Calculations with PET-OMat-S in UPET 0.3.1 are used to find which of 10 crystals that contain aluminium has a shear modulus of 59.94 GPa, within 2.00 GPa. They are made for one candidate at a time.

We begin from the volume per atom of the candidates, available from earlier calculations and listed below.

| candidate | volume per atom (Å³) |
|---|---|
| Al2In3Sb3As2 (Imm2) | 31.09 |
| AlB2Sb3 (I-4m2) | 22.06 |
| ScAlBr5Cl (P1) | 27.39 |
| Al3Co2Ag (P2/m) | 13.51 |
| Al3Ga4As7 (R3m) | 23.69 |
| TiAl5Ir (P4/mmm) | 16.45 |
| AlIn4P5 (R3m) | 25.24 |
| Al3NiAg3 (Cm) | 15.51 |
| Ti4Al2BiSb (Pmm2) | 18.53 |
| TiCrAlC (P6_3mc) | 12.46 |

Among crystals that contain aluminium, a larger volume per atom has mostly gone together with a lower shear modulus in earlier results, and the search makes use of this.

For AlIn4P5, the first candidate, the calculation gives a shear modulus of 33.44 GPa. Too low. Following the rule of thumb, we choose Ti4Al2BiSb, whose volume per atom of 18.53 Å³ is smaller, and find 37.47 GPa. The result lies below the target. We therefore turn to a crystal with a smaller volume per atom, namely Al3Co2Ag (13.51 Å³), and obtain 59.21 GPa. This crystal is therefore the one we were looking for.